For Ti2N (I4_1/amd), the biaxial strain in the (001) plane was sought at which the density equalled 4.790 g/cm³ to within 0.007 g/cm³. All runs used PET-MAD-S 1.6 in UPET. Runs were restricted to -0.75, 0, +0.75 and +1.5 %.

The first run, at +1.5 %, gave 4.742 g/cm³.

The last result was too low. The next setting, 0 %, was chosen on the side indicated by the fact that stretching a crystal usually lowers its density. It gave 4.835 g/cm³.

By linear estimate from the two latest runs, the target lay near +0.73 %. The next run used +0.75 % and gave 4.788 g/cm³.

That value lay within the tolerance, and the search was closed.